Among 12 crystals of space group C222 that contain oxygen, we look for one with a minimum direct gap of 3.0 eV, to within 0.1 eV. Candidates are calculated one after another with PBE in SIESTA 5.4.2. From earlier calculations, the volume per atom of every candidate is known. The values are:

| candidate | volume per atom (Å³) |
|---|---|
| ZrHf2O6 | 24.855 |
| TiSi2O6 | 15.996 |
| Ti2CO6 | 15.280 |
| Si2SnO6 | 16.427 |
| ZrHf2TiO8 | 13.736 |
| Hf2TiO6 | 22.907 |
| Ge2SnO6 | 18.885 |
| ZrSi2O6 | 17.477 |
| Ti2SnO6 | 21.091 |
| Hf2GeO6 | 22.080 |
| Ti2GeO6 | 19.079 |
| ZrGe3O8 | 12.131 |

For crystals of space group C222 that contain oxygen, earlier results indicate that the minimum direct gap is mostly larger where the volume per atom is larger. The choice of candidates follows this trend. TiSi2O6 is calculated first and gives 4.2 eV. Too high, so a smaller volume per atom is chosen: ZrGe3O8, at 12.131 Å³. Result: 1.9 eV. Fitting a straight line to the last two results gives a volume per atom of roughly 13.979 Å³. Of those left, ZrHf2TiO8 (13.736 Å³) is nearest, and its value is 2.9 eV. The result is within the tolerance, so this is the crystal that was looked for.